At what strain along [0001] under uniaxial stress does the minimum optical phonon frequency of ZnSiN2 (P3m1) reach 183.38 cm⁻¹, within 1.00 cm⁻¹? To be settled by PET-OMAD-S calculations in UPET. Calculations are limited to the settings -1, -0.5, 0, +0.5 and +1 %.

Starting at 0 % gives 174.04 cm⁻¹. Result below target, direction not yet known. A further run at +0.5 % gives 167.67 cm⁻¹. Drawing a straight line through the last two points puts the target near -0.73 %. The closest setting on offer is -0.5 %. Result: 181.12 cm⁻¹. Still short of the target after the last step, so further in the same direction, to -1 %. Result: 183.56 cm⁻¹. This is close enough to 183.38 cm⁻¹, so the search ends here, after four runs. An interpolation between the runs puts the exact value of 183.38 cm⁻¹ at about -0.963 %.